Calculations with PBE0 in VASP 6.6.1 are used to locate the biaxial strain in the (0001) plane at which the band gap of ScIn3O6 (R3) equals 4.05 eV to within 0.01 eV. Before the property calculations, each structure was relaxed with PBE. Runs are available only at -0.8, 0, +0.8 and +1.6 %.

The first run, at −0.8 %, gives 4.31 eV. The starting run, at the edge of the range, returned a value above the target. This leaves settings on a single side. The run with +0.8 % follows and yields 4.14 eV. From the last two runs, a straight line places the target at roughly +1.65 %, so the nearest available setting, +1.6 %, is run next and gives 4.05 eV. This meets the target of 4.05 eV within the allowed deviation. No further runs are needed.